For Si5SnC6 (P3m1), the biaxial strain in the (0001) plane is sought at which the mean nearest-neighbour distance equals 1.931 Å to within 0.002 Å. The calculations use GFN1-xTB in tblite 0.8.0. Runs can be carried out at the following settings only: -2.4, -1.2, 0, +1.2 and +2.4 %.

The initial run at −2.4 % gives a value of 1.913 Å. It is known that stretching a crystal usually moves its atoms apart. With the current value too low, this points to −1.2 % as the next setting, which gives 1.925 Å.

The change was in the right direction but too small. A run further on, at 0 %, gives 1.934 Å. Result: no setting found. The target (1.931 Å) lies between the values from −1.2 % and 0 %, two neighbouring settings, and both miss the tolerance. The closest value is 1.934 Å, from 0 %. A linear estimate between them gives about −0.4 %.